Goal: find the share of Ge replaced by C at which the lattice parameter a of SiGe (zinc blende) is 4.94 Å, give or take 0.10 Å. The calculations are done with SCAN in GPAW 26.7.0. Only a fixed set of settings is available for runs, namely 0, 25, 75 and 100 %.

Our first run is at 100 %, with a result of 4.36 Å. The first run already used the setting at one end of the range, and the result came out too low. That leaves only the settings on one side, so the next run uses 25 %, which gives 5.25 Å.

A linear estimate based on the last two runs lands at about 51 %. The run at the nearest setting, 75 %, gives 4.67 Å. No setting hits the target here. 25 % and 75 % sit next to each other and their results bracket 4.94 Å, yet both miss the tolerance. The nearest one is 75 %, at 4.67 Å, and interpolating linearly between them puts the target at roughly 52 %.